# A search over strain along [001] under uniaxial stress for the wanted mean nearest-neighbour distance of KSi2BO6 (P2_12_12_1)

Which strain along [001] under uniaxial stress brings the mean nearest-neighbour distance of KSi2BO6 (P2_12_12_1) to 1.6547 Å? We accept anything within 0.0005 Å. To find out, we run PBEsol in the unnamed plane-wave code. The catch is that runs exist for -3, -1.5, 0, +1.5 and +3 % and for nothing in between.

At -1.5 %, the first run gives 1.6494 Å.

The value came out too low. What we know is that stretching a crystal usually moves its atoms apart. So +1.5 % is the sensible next step. It gives 1.6545 Å. This meets the target 1.6547 Å within the tolerance. No more runs are needed.